Here the pressure serves as the setting to be tuned. The goal is a lattice parameter a of 10.42 Å for BaSrFeBiSe6 (F-43m), within 0.01 Å, as calculated with PBE in VASP 6.6.1. Only the settings 0, 0.5, 1 and 1.5 GPa are accessible in the calculations.

A first calculation is made at 1.5 GPa. It yields 10.35 Å. The last result was too low. The correction follows from the fact that pressure usually shortens the lattice parameters. The next run was made at 0.5 GPa. This gave 10.42 Å. With this result, the target of 10.42 Å is met within the tolerance. The search is complete.